The task is to find the pressure at which the effective hole mass of NaF (rock salt) reaches 2.364 mₑ, within 0.007 mₑ. Each run is a PBE calculation in Elk. The crystal structures were relaxed beforehand with a different method, PBEsol. The workflow accepts 0, 1.5, 3 and 4.5 GPa as settings and no others.

At 0 GPa, the first run yields 2.412 mₑ. With the first run at an end of the range and its value too high, only one direction is left to explore. The workflow continues with 1.5 GPa: 2.361 mₑ. That lies within the tolerance, which ends the search. Exactly 2.364 mₑ would follow at about 1.41 GPa, by interpolation between the runs.